Search over strain along [001] under uniaxial stress for Fe3Ni2 (C2/m), target mean nearest-neighbour distance 2.3974 Å within 0.0003 Å, using SevenNet-0 in SevenNet 0.13.0. Runs are possible only at -2.25, -1.5, -0.75 and 0 %.

Beginning at 0 %: 2.3982 Å.

The result so far is too high, and stretching a crystal usually moves its atoms apart. −0.75 % is therefore next and gives 2.3975 Å.

That meets the target of 2.3974 Å within tolerance after two runs. Search complete.